Finding the pressure that gives MgO (rock salt) a set lattice parameter a

We sought the pressure at which the lattice parameter a of MgO (rock salt) reached 4.2326 Å to within 0.0020 Å, using rigid-ion Morse calculations in LAMMPS. Only the settings 0, 1.5, 3 and 4.5 GPa were accessible to the calculations.

The first run, at 0 GPa, gave 4.2402 Å. So far the value had been too high. As pressure usually shortens the lattice parameters, the search continued at 3 GPa, where the result was 4.2161 Å. A straight line through the last two runs reached the target at about 0.9 GPa. The nearest available setting was 1.5 GPa, which gave 4.2279 Å. The target of 4.2326 Å fell between the results of two adjacent settings, 0 GPa and 1.5 GPa. Neither was within the tolerance, so the search found no setting. The closest result, 4.2279 Å, came from 1.5 GPa. A linear estimate placed the target near 0.9 GPa.